We sought the strain along [0001] under uniaxial stress at which the density of W5Mo2N7 (P-6m2) reaches 13.95 g/cm³, within 0.01 g/cm³, using PET-OMat-S calculations in UPET 0.3.1. The accessible settings are restricted to -2, -1, 0, +1 and +2 %.

We started at 0 % and obtained 13.90 g/cm³. So far the result is too low. It is known that stretching a crystal usually lowers its density. The search therefore moves to −1 %. There the value is 13.95 g/cm³. This meets the tolerance. In total, the search required two runs.